## Search over thickness of a film with (010) faces for a wanted surface energy in Ni2SiGe (P2_1/m)

Goal: the thickness of a film with (010) faces at which Ni2SiGe (P2_1/m) has a surface energy of 1.714 J/m², within 0.010 J/m². Calculations with PBEsol in VASP 6.6.1. Choice of setting is restricted to 3.4, 5.1, 6.8 and 8.5 Å.

At 5.1 Å the result is 1.867 J/m². Too high, and the direction is not yet known, so a second run at 3.4 Å: 1.717 J/m². That meets the target of 1.714 J/m² within tolerance after two runs. Search complete.